**Search over biaxial strain in the (001) plane for a chosen volume per atom of Sn (I4_1/amd)**

At what biaxial strain in the (001) plane does the volume per atom of Sn (I4_1/amd) come to 28.22 Å³ within 0.03 Å³? I determined this with r2SCAN calculations in the unnamed plane-wave code. The available runs cover 0, +0.8, +1.6 and +2.4 % and nothing in between.

The run at 0 % comes out at 27.58 Å³. With the value too low, I used what is known from physics: stretching a crystal usually gives it more volume. That pointed me to +1.6 %, and the run gave 27.97 Å³. By a linear estimate from the last two runs, the target lies near +2.63 %. I run the closest available setting, +2.4 %, and get 28.20 Å³. That is close enough, so no further runs were needed.